To find the thickness of a film with (0001) faces that brings the electron affinity of MgTiO3 (R-3) to 1.985 eV within 0.003 eV, runs with r2SCAN+rVV10 in the unnamed plane-wave code are made at several settings. Runs could be performed at 4.6, 9.2, 13.9 and 18.5 Å and at no other settings.

At 9.2 Å, the first run yields 1.926 eV.
Since the value is too low and a single run gives no direction, a second one follows at 13.9 Å, yielding 1.978 eV.
Continuing in the same direction to 18.5 Å gives 1.985 eV, since the last step did not go far enough.
Since this is within the tolerance of the target value, the search was complete after three runs.